### Screening crystals with the Heusler structure for a target shear modulus

We searched among 16 crystals with the Heusler structure for one with a shear modulus of 96 GPa, within 4 GPa, calculating the shear modulus with LDA in SIESTA 5.4.2 for one candidate at a time.

For each candidate, the volume per atom obtained in earlier calculations is given in the table below.

```json
[
  {"candidate": "LiAlAu2", "volume per atom (Å³)": 14.49},
  {"candidate": "Li2CdPb", "volume per atom (Å³)": 18.15},
  {"candidate": "LiGa2Au", "volume per atom (Å³)": 15.27},
  {"candidate": "Li2CdSn", "volume per atom (Å³)": 17.14},
  {"candidate": "AlRu2W", "volume per atom (Å³)": 13.79},
  {"candidate": "AlRu2Mo", "volume per atom (Å³)": 13.70},
  {"candidate": "Ga2CoRu", "volume per atom (Å³)": 12.27},
  {"candidate": "LiGa2Ru", "volume per atom (Å³)": 13.14},
  {"candidate": "HfAlCu2", "volume per atom (Å³)": 13.95},
  {"candidate": "LiCo2Si", "volume per atom (Å³)": 9.60},
  {"candidate": "CsNa2Sb", "volume per atom (Å³)": 30.25},
  {"candidate": "CsNa2As", "volume per atom (Å³)": 26.77},
  {"candidate": "Li2CdSi", "volume per atom (Å³)": 14.70},
  {"candidate": "Al2AuPd", "volume per atom (Å³)": 14.57},
  {"candidate": "ZrZnAg2", "volume per atom (Å³)": 16.51},
  {"candidate": "Hf2CoPd", "volume per atom (Å³)": 15.88}
]
```

Earlier results for crystals with the Heusler structure show that those with a larger volume per atom mostly have a lower shear modulus, and this trend guided the choice among the candidates. We began with LiGa2Au, for which the calculation yields 14 GPa. The value falls short of the target, and we therefore selected LiCo2Si, whose volume per atom of 9.60 Å³ is smaller. Its calculation gives 136 GPa. A straight line through the last two results puts the target at a volume per atom of about 11.46 Å³. Of the candidates left, Ga2CoRu comes nearest, with 12.27 Å³. It gives 96 GPa. With agreement within the tolerance, this crystal is the one sought, found after three runs.